Which of 13 sheets that contain aluminium has a minimum direct gap of 0.855 eV, within 0.100 eV? The minimum direct gap is determined for one candidate at a time with GPAW using PBE+D3(BJ).

As a starting point, the mean nearest-neighbour distance of every candidate is available from earlier calculations, and these values are given in the following table.

```
candidate	form	mean nearest-neighbour distance (Å)
Al2TeSe	turned 180°, Se over a hollow	2.550
AlGaCl6	2 layers	2.342
ScAlO3	single layer	1.851
AlOF	3 layers	1.858
ZnAl2P2I2	2 layers	2.412
AlAuSe2	4 layers	2.449
AlBiS3	single layer	2.423
AlInS3	3 layers	2.398
AlAgCl4	single layer	2.392
AlInCdS4	turned 180°, S over a deeper S	2.376
NbAlBr2N2	single layer	2.190
AlCuI4	2 layers	2.749
Al2SeS	turned 180°, Se over S	2.385
```

The choice of candidates was guided by earlier results for sheets that contain aluminium, in which a larger mean nearest-neighbour distance is mostly accompanied by a smaller minimum direct gap.

The first calculation, for AlOF, returns 5.576 eV. The value lies above the target, which points to a candidate whose mean nearest-neighbour distance is larger. For AlCuI4, with 2.749 Å, the result is 0.786 eV. This crystal is therefore the one that was sought, and the search ended there.